Determination of the biaxial strain in the (001) plane that sets the density of Al4CuRu (P4/mmm)

For Al4CuRu (P4/mmm), the biaxial strain in the (001) plane is varied until the density equals 4.53 g/cm³ within 0.01 g/cm³. Each run uses r2SCAN in GPAW. Runs are possible only at the following settings: 0, +0.75, +1.5 and +2.25 %.

A first calculation at 0 % gives 4.60 g/cm³.

So far the result is too high. It is known that stretching a crystal usually lowers its density. The next setting is therefore +0.75 %, and it yields 4.57 g/cm³.

A straight line through the two latest results gives about +1.75 %. The nearest setting that can be used is +1.5 %. It gives 4.53 g/cm³.

This meets the target of 4.53 g/cm³ within the tolerance, and the search is complete after three runs.

The table that follows summarizes every run, in the order in which it was made.

```
strain (%),density (g/cm³)
0,4.60
0.75,4.57
1.5,4.53
```